The volume per atom of KLaZr2O6 (I-42m) is to be brought to 14.00 Å³, within 0.02 Å³, by choosing the biaxial strain in the (001) plane. The calculations use UPET 0.3.1 with PET-MAD-S 1.6. Calculations can be done at -0.8, 0, +0.8 and +1.6 % and at no other setting.

A first calculation at 0 % yields 13.84 Å³. It is known that stretching a crystal usually gives it more volume. With the current value too low, the search continues at +0.8 %, which yields 13.99 Å³. This agrees with 14.00 Å³ to within the tolerance, and the search is complete.